Tuning the uniaxial stress of Si3Ge5 (Pmm2) by strain along [100] under uniaxial stress

The task is to find the strain along [100] under uniaxial stress for which the uniaxial stress of Si3Ge5 (Pmm2) equals 1.1 GPa, allowing 0.2 GPa. Runs are done with MACE-MPA-0 in MACE. We are restricted to -1.5, -0.75, +0.75 and +1.5 %. Any other setting cannot be run.

Began at -1.5 % and got -1.8 GPa.

The result is too low, and more stretching needs more tensile stress. Moved to -0.75 % accordingly, which gives -0.9 GPa.

Drawing a straight line through the last two points puts the target near +0.92 %. The closest setting on offer is +0.75 %. Result: 0.8 GPa.

Not there yet, though the trend is right. The run at +1.5 % gives 1.7 GPa.

Neither +0.75 % nor +1.5 % is within tolerance, though the target (1.1 GPa) lies between their results and the two are neighbouring settings. The closer of the two is +0.75 %, with 0.8 GPa. By straight-line interpolation the target would be reached near +1.00 %.

Each of the runs above appears in the following table, in chronological order.

\begin{tabular}{lr}
\hline
strain (\%) & uniaxial stress (GPa) \\
\hline
-1.5 & -1.8 \\
-0.75 & -0.9 \\
0.75 & 0.8 \\
1.5 & 1.7 \\
\hline
\end{tabular}